Picking one of the crystals that contain hafnium by its Young's modulus

The question: which of 13 crystals that contain hafnium has a Young's modulus of 384 GPa, within 10 GPa? The Young's modulus is calculated with PET-OMAD-S in UPET 0.3.1, one candidate at a time.

For each candidate, earlier calculations provide the formation energy. These values are collected below.

| candidate | formation energy (eV/atom) |
|---|---|
| HfTiB2 (R-3m) | -0.362 |
| HfTaWN3 (P3m1) | -0.979 |
| HfSiC2 (P-4m2) | 0.010 |
| HfCu2HgSeS3 (Cm) | -0.606 |
| HfTaVC3 (P3m1) | -0.733 |
| HfB (rock salt) | -0.428 |
| Zr2Hf5N7 (C2/m) | -1.956 |
| Hf2Ti2CN (P2) | -1.023 |
| Zr2HfMoC4 (Cm) | -0.739 |
| Hf3WCN3 (P4mm) | -1.270 |
| HfV2Si3 (Cmmm) | -0.362 |
| HfZnCu2Se4 (I-4) | -0.578 |
| ZrHfAl4C5 (R3m) | -0.413 |

Earlier results for crystals that contain hafnium show a trend. Those with a higher formation energy mostly have a lower Young's modulus. We use this to guide the choice.

1. First candidate: HfB, with a Young's modulus of 268 GPa.
2. Too low. The next choice is HfTaWN3, whose formation energy is lower, at -0.979 eV/atom. Its result is 288 GPa.
3. Below the target, so we move to a lower formation energy. Hf3WCN3 (-1.270 eV/atom) yields 352 GPa.
4. We are below the target. We pick a crystal with a lower formation energy. That is Zr2Hf5N7, with -1.956 eV/atom, and it gives 377 GPa.

This is the crystal we wanted. No further candidates are needed.